# Reaching a set mean nearest-neighbour distance in WSiGe2O8 (Immm) by varying the biaxial strain in the (001) plane

Goal: find the biaxial strain in the (001) plane at which WSiGe2O8 (Immm) has a mean nearest-neighbour distance of 1.836 Å (±0.002 Å). All runs used LDA in SIESTA 5.4.2. Runs are only available at -2.4, -1.2, 0, +1.2 and +2.4 %.

The first run, at 0 %, gives 1.849 Å.

Stretching a crystal usually moves its atoms apart. With the current value too high, that points to -2.4 %, and the run there gives 1.823 Å.

The last two runs, joined by a straight line, put the target near -1.2 %. The closest available, -1.2 %, gives 1.836 Å.

Close enough to 1.836 Å, so that ends the search after three runs.